**Selecting from crystals of space group R3m by band gap**

The task is to find, among 13 crystals of space group R3m, a crystal whose band gap is 1.91 eV, within 0.10 eV. Each candidate is calculated in turn with WC as implemented in GPAW. Prior to these calculations, the structures were relaxed with PBEsol. As a guide, the known values of the mean atomic mass are listed below for each candidate.

| candidate | mean atomic mass (u) |
|---|---|
| BiSbTe3 | 142.71 |
| MgGa3InCdO8 | 42.05 |
| MgZnO2 | 30.42 |
| VMoC | 52.97 |
| GaBSbAs | 69.30 |
| GaBSb2 | 81.01 |
| ScCdSbS | 77.80 |
| GaInSbP | 84.32 |
| TiMoC | 51.94 |
| Y3AsSe3 | 82.65 |
| GaB3SbN3 | 33.24 |
| GaBN2 | 27.14 |
| GeSn3O8 | 46.40 |

Among crystals of space group R3m, a higher mean atomic mass has mostly gone together with a smaller band gap in earlier results, and the choice of candidates is guided by this. The search begins with VMoC. Its band gap is 0.00 eV. The value falls short of the target, so we turn to a lower mean atomic mass and calculate GaBN2 (27.14 u), which yields 2.81 eV. The last two results define a straight line that reaches the target at a mean atomic mass of about 35.41 u. The nearest candidate still available is GaB3SbN3, with 33.24 u, and its result is 2.88 eV. With GaB3SbN3, the value moves away from the target rather than toward it, showing that the mean atomic mass is not the only factor. The search goes on. With the result above the target, we continue with GeSn3O8, whose mean atomic mass is higher at 46.40 u. It gives 1.38 eV. A linear estimate from the last two results places the target near a mean atomic mass of 41.75 u. The closest remaining candidate is MgGa3InCdO8 (42.05 u), which yields 1.90 eV. This value agrees with the target of 1.91 eV within the tolerance, so this crystal is the one looked for.